At which biaxial strain in the (0001) plane does Ni3Pd4 (R-3m) reach a volume per atom of 13.52 Å³, within 0.02 Å³? We settle this with MEAM calculations done in LAMMPS 22 Jul 2025. The available settings are 0, +1, +2 and +3 %, and any answer must come from this list.

The search begins at +2 %, with a result of 13.65 Å³. Our current value was too high. Physics helps here: stretching a crystal usually gives it more volume. That fixes the side of the next setting, 0 %, and the run there gave 13.36 Å³. From a linear estimate through the last two points, the target lies near +1.1 %. We ran the closest available setting, +1 %, and obtained 13.51 Å³. That result falls inside the tolerance, and the search ends after three runs.